A crystal with the wanted maximum zone-centre phonon frequency without LO shift among crystals that contain tin

Question: which of 9 crystals that contain tin reaches a maximum zone-centre phonon frequency without LO shift of 350.34 cm⁻¹, to within 6.00 cm⁻¹? Candidates are run one after another with PBE+D3(BJ) in Quantum ESPRESSO 7.5.

The table below lists the bulk modulus of each candidate, as found in earlier calculations.

```
candidate  structure  bulk modulus (GPa)
Sn3Se4S2          R3                  36
SnO2       CdI2 type                  62
SnS2          P6_3mc                  36
Sn2I3Br         P3m1                  15
SnPbCl6           R3                  12
SnPbBr6           R3                  12
CdSnBr6           R3                  13
SnSe2      CdI2 type                  35
SnSeS           P3m1                  36
```

Earlier results for crystals that contain tin show that those with a higher bulk modulus mostly have a higher maximum zone-centre phonon frequency without LO shift. This helps decide which candidate to try next. The first candidate is CdSnBr6, with a maximum zone-centre phonon frequency without LO shift of 206.57 cm⁻¹. The result is below the target, so the next candidate should have a higher bulk modulus. SnS2, with 36 GPa, comes out at 347.26 cm⁻¹. This is the crystal the search was after, found after two runs.